### Searching crystals that contain tin for a target effective hole mass

Using GPAW with r2SCAN, effective hole mass is calculated candidate by candidate to find which of 15 crystals that contain tin reaches 1.23 mₑ within 0.05 mₑ. From earlier calculations, the band gap of every candidate is already known and is given in the following table.

```
candidate,structure,band gap (eV)
HfSnO3,cubic perovskite,2.1
Ti2SnPbO6,Amm2,1.8
Si9Ge2Sn,Fmm2,0.4
Si5SnN8,Pm,3.6
YNbNi2Sn2,R3m,0.5
Li2CdSnS4,Pmn2_1,2.5
Ba2SrSn3O9,P-3m1,1.8
Y4Hf2TiSnO14,C2/m,3.5
CsSnF3,R3c,4.1
HfTiSn2O6,Amm2,2.2
Si2SnN4,P2_1/m,2.7
ZnSn2O3,C2/m,1.6
SnCO4,P321,1.5
HfSnSO2,P4/mmm,0.9
Cs2SnPbBr2Cl4,I4/mmm,1.3
```

For crystals that contain tin, earlier results show that a larger band gap mostly goes with a larger effective hole mass. This trend guides the choice of the next candidate.

1. We begin with Ba2SrSn3O9, obtaining 1.02 mₑ.
2. A larger band gap is needed, and Li2CdSnS4 (2.5 eV) is calculated next, returning 0.70 mₑ.
3. This departure for Li2CdSnS4 shows that band gap does not fully determine the outcome. We continue with the remaining candidates. Next is CsSnF3, whose band gap of 4.1 eV is larger. Its result is 1.29 mₑ.
4. Linear estimation from the latest pair suggests a band gap near 3.9 eV, so Si5SnN8 (3.6 eV) is next, yielding 1.22 mₑ.

Matching the target of 1.23 mₑ, this crystal is the one sought, found after four runs.